We searched 11 films with (100) faces for an ionisation energy of 4.3 eV within 0.1 eV, calculating one candidate at a time with PBE in CP2K 2026.2. The geometries come from an earlier PBEsol relaxation. The table lists the band gap of each candidate, taken from earlier calculations.

| candidate | crystal structure | film | band gap (eV) |
|---|---|---|---|
| BaTa2O6(100) | Pbam | 12.2 Å | 2.70 |
| ZrTiO4(100) | C2/m | 12.2 Å | 3.37 |
| LiGeBO4(100) | I-4 | 6.8 Å | 2.48 |
| SiGe3Sn2(100) | Imm2 | 6.3 Å, H-capped | 0.77 |
| In3SbP2(100) | I-4m2 | 8.6 Å | 0.74 |
| BaMgGe(100) | P4/nmm | 4.6 Å | 0.27 |
| Al2B3N5(100) | C2 | 6.3 Å | 3.29 |
| TaBiTe4(100) | Pmn2_1 | 3.9 Å | 1.82 |
| Zr4As4C(100) | I4/mmm | 4.6 Å | 0.55 |
| SiGe4Sn(100) | Imm2 | 4.1 Å, H-capped | 1.50 |
| BiVO4(100) | P4/nbm | 8.4 Å | 1.29 |

Following earlier results for films with (100) faces, in which a larger band gap mostly came with a higher ionisation energy, the choice is made accordingly.

1. The search begins with BiVO4(100), at 7.0 eV.
2. Too high. Next is BaMgGe(100), with the smaller band gap of 0.27 eV, giving 2.0 eV.
3. From a straight line through the last two points, the band gap should be near 0.74 eV. We choose In3SbP2(100), with 0.74 eV, and obtain 4.7 eV.
4. Since the value is too high, we pick Zr4As4C(100) with its smaller band gap (0.55 eV) and obtain 4.3 eV.

The target, 4.3 eV, is met within tolerance, so the search ends with this crystal after four runs.